## Tuning of Sn3Se4S2 (single layer) toward a target electron affinity by means of the share of Sn replaced by Ge

For Sn3Se4S2 (single layer), the share of Sn replaced by Ge is sought at which an electron affinity of 5.51 eV is obtained, with a tolerance of 0.02 eV. All runs were carried out with PBEsol in GPAW. The settings accessible to the calculations are restricted to 0, 33.3, 50 and 83.3 %.

The first calculation, at 0 %, gives 5.22 eV. Since the value at the extreme setting used first was too low, the search was continued on the only remaining side, with 50 %. A value of 5.51 eV was obtained. The result therefore agrees with the target of 5.51 eV within the tolerance, so no further runs were made. In total, two runs were required.